Search over biaxial strain in the (001) plane for a set density of MgSn5O6 (P4mm)

Aim: find the biaxial strain in the (001) plane at which MgSn5O6 (P4mm) has a density of 5.44 g/cm³ (tolerance 0.01 g/cm³). Method: rev-vdW-DF2, run in VASP 6.6.1. We are restricted to -1.5, 0, +1.5 and +3 %. Any other setting cannot be run.

At 0 % the result is 5.51 g/cm³.

+1.5 % next, because the value is too high and stretching a crystal usually lowers its density. Result: 5.44 g/cm³. This is close enough to 5.44 g/cm³, so the search ends here, after two runs.